A screen of crystals that contain carbon by mean nearest-neighbour distance

Which of 13 crystals that contain carbon had a mean nearest-neighbour distance of 2.2109 Å, within 0.0200 Å? The mean nearest-neighbour distance was calculated for one candidate at a time with PBE in GPAW. The known mean atomic mass of the candidates is shown in the following table.

```json
[
  {"candidate": "HfTaNbC3 (P-3m1)", "mean atomic mass (u)": 81.4},
  {"candidate": "Ta2CN (P-62m)", "mean atomic mass (u)": 97.0},
  {"candidate": "Zr3TaC4 (Pm-3m)", "mean atomic mass (u)": 62.8},
  {"candidate": "Zr2Nb4C3 (P-3m1)", "mean atomic mass (u)": 65.6},
  {"candidate": "Al4SiC2 (R3m)", "mean atomic mass (u)": 22.9},
  {"candidate": "Zr3Ti3In2C2 (Pmmm)", "mean atomic mass (u)": 67.1},
  {"candidate": "Si3GeC4 (P3m1)", "mean atomic mass (u)": 25.6},
  {"candidate": "Nb4WC2N3 (P-6m2)", "mean atomic mass (u)": 62.2},
  {"candidate": "NaC (I4_1/acd)", "mean atomic mass (u)": 17.5},
  {"candidate": "ZrRuC (P-62m)", "mean atomic mass (u)": 68.1},
  {"candidate": "Mn3GeC (Pm-3m)", "mean atomic mass (u)": 49.9},
  {"candidate": "BaCd2SeC (P3m1)", "mean atomic mass (u)": 90.6},
  {"candidate": "VSiC2 (P6_3mc)", "mean atomic mass (u)": 25.8}
]
```

Previous calculations on crystals that contain carbon had shown a tendency for the mean nearest-neighbour distance to be larger when the mean atomic mass was higher. That tendency guided which candidate came next.

The calculation for Mn3GeC, the first candidate, gave 2.0562 Å. With the result too low, the next pick was ZrRuC, whose mean atomic mass was higher at 68.1 u. It gave 2.3806 Å. The last two points, on a straight line, placed the target at a mean atomic mass of about 58.6 u. Among those left, Nb4WC2N3 with 62.2 u came closest. Its result was 2.2203 Å. The match was close enough to 2.2109 Å, and the search among the crystals ended with this one.